**Finding the share of O replaced by S that gives CaZrO3 (Pnma) a chosen band gap**

Using PBE in VASP 6.6.1, we search for the share of O replaced by S at which the band gap of CaZrO3 (Pnma) comes to 1.25 eV, allowing a deviation of 0.05 eV. The setting must come from the list 0, 16.7, 58.3, 91.7 and 100 %, as these are the only values at which a run is possible.

The first run, at 91.7 %, gives 1.36 eV.

The value exceeds the target, and one point alone gives no direction. We therefore run at 16.7 % and find 2.72 eV.

The last two runs, joined by a straight line, point to roughly 97.8 %. We choose 100 %, the nearest available setting, and find 1.24 eV.

This lies within the tolerance, and the search ends after three runs.